# Locating the biaxial strain in the (001) plane that yields the required volume per atom in ZrHfTi2O8 (P-1)

Runs with CHGNet 0.3.0 in the chgnet package are used to determine the biaxial strain in the (001) plane at which ZrHfTi2O8 (P-1) has a volume per atom of 11.90 Å³, within 0.03 Å³. Results can only be obtained for -2, -1, 0, +1 and +2 %.

The search begins at 0 %, which gives 11.80 Å³. At this stage the result is too low. It is known that stretching a crystal usually gives it more volume, so the search moved to +2 %, which gave 12.05 Å³. A straight line through the last two runs reaches the target at about +0.8 %. The nearest available setting is +1 %, which gives 11.92 Å³. As this is within the tolerance around the target, the search ends.